Finding the biaxial strain in the (10-10) plane that gives CdTe (wurtzite) a chosen band gap

Using HSE06@PBE in GPAW, we look for the biaxial strain in the (10-10) plane that brings the band gap of CdTe (wurtzite) to 1.301 eV, with a tolerance of 0.020 eV. For the geometry, we relied on structures that had already been relaxed with PBEsol. The available settings are limited to 0, +1, +2 and +3 %.

Our first try is at +1 %, which gives 1.397 eV. Too high so far. To see which way the value moves, we make a second run at +2 %, which gives 1.294 eV. This lies within the tolerance around the target of 1.301 eV, and the search stops after two runs. An interpolation between the runs puts exactly 1.301 eV at about +1.93 %.